**Finding the pressure that gives LaYAl2O6 (Imm2) the right lattice parameter a**

The aim here is to find the pressure at which the lattice parameter a of LaYAl2O6 (Imm2) reaches 5.2511 Å, within 0.0050 Å. Calculations with r2SCAN in VASP provide the answer. Runs are available at 0, 3, 6, 9 and 12 GPa and at no other settings.

At 0 GPa, the opening run comes out at 5.2967 Å.
So far the result is too high. Physics offers a guide here: pressure usually shortens the lattice parameters. Following that hint, the next run uses 6 GPa and yields 5.2476 Å.
That is within the tolerance, so the search ends there, after two runs.